Search for the biaxial strain in the (001) plane that brings the minimum direct gap of ScGaIn2N4 (Cmmm) to 0.447 eV, within 0.006 eV, using PBE calculations in VASP 6.6.1. Only -1.2, 0, +1.2 and +2.4 % can be run, and nothing else is available.

Starting at 0 % gives 0.492 eV.

Result above target, direction not yet known. A further run at −1.2 % gives 0.514 eV.

The last two runs, joined by a straight line, meet the target at roughly +2.5 %. Using +2.4 %, the nearest available, gives 0.434 eV.

Target bracketed by 0 % and +2.4 %. Run at +1.2 % in between gives 0.466 eV.

Result: no setting found. +1.2 % and +2.4 % bracket the target of 0.447 eV but both miss it by more than the tolerance, and no setting lies between them. Best is +2.4 % (0.434 eV). Linear estimate for the target: about +1.9 %.